Target: a density of 10.655 g/cm³ within 0.020 g/cm³ for AgMo (Cmmm). Variable: biaxial strain in the (001) plane. Calculations: PBEsol, VASP. Restriction: the setting is limited to -1.6, -0.8, 0, +0.8 and +1.6 %.

The first run is at -0.8 % and gives 10.870 g/cm³. Result so far: too high. Known relation: stretching a crystal usually lowers its density. Next setting accordingly: +0.8 %. Value: 10.700 g/cm³. The step helped but fell short. Going further, to +1.6 %, gives 10.621 g/cm³. The available settings do not reach 10.655 g/cm³ within the tolerance. The bracketing neighbours are +0.8 % and +1.6 %, and the closer of the two is +1.6 %, with 10.621 g/cm³. Joining the two results by a straight line, the target corresponds to about +1.26 %.

The runs, in order of execution:

| strain (%) | density (g/cm³) |
|---|---|
| -0.8 | 10.870 |
| 0.8 | 10.700 |
| 1.6 | 10.621 |